We looked for a crystal with a minimum direct gap of 4.695 eV, give or take 0.200 eV, among 11 crystals of space group R3. Candidates were calculated one by one with PBE0 in VASP. These calculations start from structures that were relaxed with r2SCAN beforehand. The candidates and their known values of mean atomic mass are listed below.

| candidate | mean atomic mass (u) |
|---|---|
| Hg6Se5S | 135.9 |
| Y2ScGaO6 | 38.8 |
| Li7BiO6 | 25.3 |
| In7As6P | 91.7 |
| Al7As6P | 47.8 |
| Zn6Se5S | 68.3 |
| Li7NbO6 | 17.0 |
| Lu3GaO6 | 69.1 |
| Ga7As6P | 69.2 |
| Mg6Se5S | 47.7 |
| Li7VO6 | 14.0 |

Among crystals of space group R3, a higher mean atomic mass has mostly gone with a smaller minimum direct gap in earlier results, and the search uses that as a guide.

1. A first calculation for In7As6P gives a minimum direct gap of 1.189 eV.
2. Too low. We move to a lower mean atomic mass and try Li7BiO6 (25.3 u), which gives 4.561 eV.

This crystal is the one we were after, and the search ends.